We search 11 crystals that contain fluorine for a crystal with an effective electron mass of 0.278 mₑ, accepting deviations up to 0.020 mₑ. Each candidate is calculated separately with PBE+D4 in CP2K 2026.2.

The following table lists the band gap of each candidate, as known from earlier calculations.

```
candidate               band gap (eV)
SrZnAsF (P4/nmm)                0.722
K4LiGaF8 (C2/m)                 4.670
RbKMg2F6 (Fm-3m)                6.827
Na4SrTe2F2 (P4/mmm)             0.565
Rb4SrMgZn2F12 (I4/mmm)          4.598
Na4SrSe2F2 (P4/mmm)             1.232
SrZnPF (P4/nmm)                 0.883
RbF (rock salt)                 5.499
K4LiAlF8 (C2/m)                 5.823
SrZnNF (P4/nmm)                 1.274
K4LiInF8 (C2/m)                 3.905
```

Among crystals that contain fluorine, a larger band gap has in earlier results mostly gone together with a larger effective electron mass. The search uses this to decide which candidate to try.

For K4LiAlF8, with which the search opens, the result is 0.612 mₑ.

To bring the value down toward the target, a crystal with a smaller band gap is chosen next: SrZnNF, at 1.274 eV, which gives 0.283 mₑ.

This lies within the tolerance around the target of 0.278 mₑ, so this crystal is the one sought, found after two runs.